### Searching among point defects in crystals that contain oxygen for a target change in volume per atom

Which of 10 point defects in crystals that contain oxygen has a change in volume per atom of 27.7 %, within 0.5 %? To find out, the change in volume per atom was calculated for one candidate after another with PBEsol+D3 in SIESTA 5.4.2. The following table shows the distance to the site's neighbours of each candidate, which was obtained in earlier calculations.

```json
[
  {"candidate": "SrCaAu4O8", "crystal structure": "I-4", "defect": "6.25% Cl", "mean distance to neighbours (Å)": 2.343},
  {"candidate": "Bi2SeO2", "crystal structure": "I4/mmm", "defect": "10% Ga", "mean distance to neighbours (Å)": 1.929},
  {"candidate": "LiO", "crystal structure": "P6_3/mmc", "defect": "K-doped, cell of 32 atoms", "mean distance to neighbours (Å)": 2.277},
  {"candidate": "Ba2PbO4", "crystal structure": "I4/mmm", "defect": "25% Cl", "mean distance to neighbours (Å)": 2.584},
  {"candidate": "SiO2", "crystal structure": "I-42d", "defect": "Ga-doped, +1% biaxial strain in the (001) plane, cell of 24 atoms", "mean distance to neighbours (Å)": 1.830},
  {"candidate": "MgZn4O5", "crystal structure": "I-4m2", "defect": "25% Al", "mean distance to neighbours (Å)": 1.841},
  {"candidate": "ZnO", "crystal structure": "wurtzite", "defect": "5.56% N", "mean distance to neighbours (Å)": 1.920},
  {"candidate": "MgZnO2", "crystal structure": "Pmn2_1", "defect": "12.5% Al, +2% biaxial strain in the (001) plane", "mean distance to neighbours (Å)": 1.820},
  {"candidate": "AlInCdO4", "crystal structure": "Imma", "defect": "Ga-doped, cell of 28 atoms", "mean distance to neighbours (Å)": 1.975},
  {"candidate": "Si2GeSnO8", "crystal structure": "Cmm2", "defect": "6.25% H", "mean distance to neighbours (Å)": 1.979}
]
```

Among point defects in crystals that contain oxygen, previous results show that the change in volume per atom is mostly larger where the distance to the site's neighbours is larger, so the choice was guided by the distance to the site's neighbours.

I began with Ga-doped AlInCdO4, which gives -1.2 %. As this is too low, a crystal with a larger distance to the site's neighbours was needed, and Ba2PbO4 with 25% Cl, at 2.584 Å, gives 27.9 %. The result is within the tolerance of the target, which means this is the crystal being looked for. The search took two runs.